I searched for the biaxial strain in the (010) plane at which the calculated density of Fe2CoNi3Pd2 (C2/m) equals 9.688 g/cm³ within 0.020 g/cm³. All runs used PBEsol in Quantum ESPRESSO 7.5. I could run the calculations only at the following settings: -0.8, 0, +0.8 and +1.6 %.

The starting point was 0 %, where the value came out as 9.802 g/cm³. It is known that stretching a crystal usually lowers its density. Because the current value was too high, this pointed to +1.6 % as the next setting, and the run there gave 9.585 g/cm³.

The last two runs, joined by a straight line, point to about +0.84 %. I therefore calculated at +0.8 % and obtained 9.696 g/cm³. The result meets the target of 9.688 g/cm³ within the tolerance, which ended the search after three runs.